# CsLuTi2O6 (Amm2): setting lattice parameter b by pressure

Search over pressure for CsLuTi2O6 (Amm2). Target lattice parameter b: 5.616 Å ± 0.005 Å. Method PBEsol, program VASP 6.6.1. The grid of settings is fixed at 0, 1.5, 3, 4.5 and 6 GPa, so every run has to use one of these.

Run 1: 0 GPa, result 5.645 Å. As pressure usually shortens the lattice parameters, a value that is too high calls for a step toward 3 GPa. That run gives 5.591 Å. A straight line through the last two runs reaches the target near 1.6 GPa. Nearest available setting 1.5 GPa gives 5.616 Å. The target is met within tolerance after three runs. No further runs.